### Crystals that contain chromium screened by degree of spin polarisation near the Fermi level

Which of 9 crystals that contain chromium has a degree of spin polarisation near the Fermi level of 34.4 %, within 4.0 %? The degree of spin polarisation near the Fermi level is calculated with PBE in SIESTA, one candidate at a time.

For each candidate, the volume per atom is already known from previous calculations. The table lists these values.

```
candidate,structure,volume per atom (Å³)
CrH2,fluorite,5.8
TiCrO3,R-3,10.2
MnCrO4,Cmmm,9.5
NaCrF3,Cmcm,12.7
MgCrF4,Cmmm,12.3
CrRuN2,P3m1,11.1
Rb2CrF6,Fm-3m,17.9
NbCrN2,P4/mmm,10.1
Ti2CrNiO6,R3,10.2
```

Previous results for crystals that contain chromium suggest a link: a larger volume per atom mostly comes with a higher degree of spin polarisation near the Fermi level. The choice of candidates follows this.

First comes MgCrF4, with a degree of spin polarisation near the Fermi level of 100.0 %.

Too high. The search moves to a smaller volume per atom and takes CrH2 (5.8 Å³). Its result is 32.0 %.

That matches the target of 34.4 %, so this is the crystal sought. The search stops here.